This part of the data set looks for a crystal among 13 crystals that contain caesium whose density is 5.46 g/cm³, to within 0.08 g/cm³. Candidates are calculated one after the other with PBEsol in GPAW. For every candidate, the mean atomic mass is known in advance and is listed in the following table.

| candidate | structure | mean atomic mass (u) |
|---|---|---|
| Cs2PbI3Cl3 | R3m | 106.67 |
| Cs2CuBiBr6 | Fm-3m | 101.78 |
| CsHgBr3 | P6_3/mmc | 114.64 |
| Cs2YAgBr6 | P4/mmm | 94.20 |
| Cs2AgSbCl6 | Fm-3m | 70.81 |
| Cs4SnTeS3 | Cc | 97.13 |
| CsGeCl3 | cubic perovskite | 62.38 |
| Cs2KInI6 | Fm-3m | 118.11 |
| Cs2ZrCl6 | Fm-3m | 63.30 |
| Cs2CuF4 | I4/mmm | 57.91 |
| Cs3CuO | P6_3/mmc | 95.66 |
| CsBi | P4/mmm | 170.94 |
| Cs2LiVS4 | Fddd | 56.49 |

Among crystals that contain caesium, earlier results indicate that a higher mean atomic mass mostly goes with a higher density, so the search was steered by the mean atomic mass of each candidate.

1. A first calculation, for Cs2YAgBr6, returns 4.42 g/cm³.
2. Since the value lies below the target, the search moves to a higher mean atomic mass and takes CsHgBr3 (114.64 u), which yields 5.50 g/cm³.

This crystal is therefore the one the search was looking for, found after two runs.